The task is to find the thickness of a film with (11-20) faces at which BP (wurtzite) has an electron affinity of 5.24 eV. A deviation of 0.06 eV is allowed. Each run uses HSE06@PBE in GPAW. The crystal structures were relaxed beforehand with PBE. Only a fixed set of settings is available. These are 4.8, 8, 11.2 and 14.4 Å.

The first run is at 14.4 Å. It gives 4.06 eV. The first run used the setting at one end of the range, and its result was too low. Only settings on one side of it are left. The next run uses 8 Å. It gives 4.21 eV. The step went in the right direction. It was not large enough. At 4.8 Å we get 5.21 eV. This value is close enough to the target. No further runs are needed.